Finding the share of Bi replaced by Sb that gives MgBi2O6 (P4_2/mnm) a chosen formation energy

The task here is to find the share of Bi replaced by Sb that brings the formation energy of MgBi2O6 (P4_2/mnm) to −1.60 eV/atom, with a tolerance of 0.03 eV/atom. The answer comes from calculations with SevenNet-l3i5 using SevenNet. Calculations are available only at the following settings: 0, 25, 50, 75 and 100 %.

At 100 %, the first calculation gives −1.76 eV/atom. Since the first run already sat at one end of the range of settings and its value was too low, the remaining candidates all lie on one side of it. Of these, 75 % comes next, and it gives −1.62 eV/atom. The search therefore ends after two runs, since the result is within the tolerance.